This page follows a search among 15 crystals that contain beryllium for a band gap of 2.262 eV, within 0.200 eV. Each candidate gets its own HSE06 calculation in VASP. We take the structures from an earlier relaxation with PBEsol.

For each candidate we already know the mean atomic mass, as listed below.

\begin{tabular}{lrr}
\hline
candidate & structure & mean atomic mass (u) \\
\hline
BeCd5Se3S3 & P3m1 & 75.35 \\
ZnBeTeSe & P3m1 & 70.24 \\
Be4CdSe5 & I-4m2 & 54.33 \\
ZnBe3O4 & Amm2 & 19.55 \\
BeHgS2 & P3m1 & 68.43 \\
BeGeBi2 & P3m1 & 124.90 \\
BeSe4S & I-4 & 59.49 \\
ZnBeCdTe3 & Cc & 94.93 \\
BeTe4S & I-4 & 91.91 \\
Zn2BeS3 & Imm2 & 39.33 \\
BeGeSb2 & P3m1 & 81.29 \\
Be5SeS4 & I-4m2 & 25.23 \\
ZnBeSe2 & P-4m2 & 58.08 \\
BeCd3TeSe3 & P3m1 & 88.84 \\
HfBeSi & P6\_3/mmc & 71.86 \\
\hline
\end{tabular}

For crystals that contain beryllium, earlier results link a higher mean atomic mass to a smaller band gap in most cases, and we pick candidates accordingly.

Our first calculation, for HfBeSi, yields 0.000 eV. Too low, so we pick Zn2BeS3, with a lower mean atomic mass of 39.33 u, and get 4.101 eV. Fitting a straight line to the last two results gives about 53.92 u for the mean atomic mass. The closest candidate left is Be4CdSe5 (54.33 u), which yields 3.274 eV. A straight line through the last two results puts the target at a mean atomic mass of about 72.69 u. Of the crystals left, ZnBeTeSe comes nearest, with 70.24 u. It gives 2.397 eV. This is the crystal we look for, and no further candidates are needed.